## Strain along [0001] under uniaxial stress as a control on the minimum direct gap of GaCuO2 (R-3m)

We ask at which strain along [0001] under uniaxial stress the minimum direct gap of GaCuO2 (R-3m) reaches 2.134 eV, within 0.009 eV, and answer this with r2SCAN calculations in the unnamed plane-wave code. Calculations are available only at the following settings: -0.8, 0, +0.8 and +1.6 %.

We begin at 0 %, where the calculation yields 2.193 eV. The value lies above the target. Since one run alone cannot show the direction, we try -0.8 % next and obtain 2.251 eV.

A linear estimate from the last two results places the target near +0.81 %. We therefore run at +0.8 %, the closest available setting, and obtain 2.133 eV. With the result now inside the tolerance, the search ends. It required three runs in all.